## Finding the share of N replaced by P that gives Hf5CN4 (I4/m) a target density

This search looks for the share of N replaced by P that brings the density of Hf5CN4 (I4/m) to 13.555 g/cm³, to within 0.200 g/cm³, using PBE calculations in VASP 6.6.1. The set of permitted settings is limited to 0, 25, 50, 75 and 100 %.

A first calculation at 75 % gives 10.592 g/cm³.

This is too low, and one run does not show which way to go. A second run at 100 % gives 10.066 g/cm³.

Since the last step led away from the target, the next run goes to the other side, at 25 %, and yields 12.376 g/cm³.

The last step went the right way but not far enough. The next run goes further, to 0 %, and gives 13.472 g/cm³.

With this result inside the tolerance, the workflow finishes after four runs.

The table below lists all runs described above, in the order in which they were made.

```json
[
  {"share replaced (%)": 75, "density (g/cm³)": 10.592},
  {"share replaced (%)": 100, "density (g/cm³)": 10.066},
  {"share replaced (%)": 25, "density (g/cm³)": 12.376},
  {"share replaced (%)": 0, "density (g/cm³)": 13.472}
]
```